**Tuning the Young's modulus of GaBP2 (R3m) by share of B replaced by Al**

The aim was to find the share of B replaced by Al at which the Young's modulus of GaBP2 (R3m) reached 113.02 GPa, within 3.00 GPa. This was done with PET-OMAD-S calculations in UPET 0.3.1. The calculations were restricted to the settings 0, 33.3, 66.7 and 100 %, and no other values were accessible.

The search began at 33.3 %, which gave 145.93 GPa. The value lay above the target, but one run did not indicate the direction of change. A second run at 100 % gave 110.98 GPa. The search was therefore finished, having reached 113.02 GPa within the tolerance.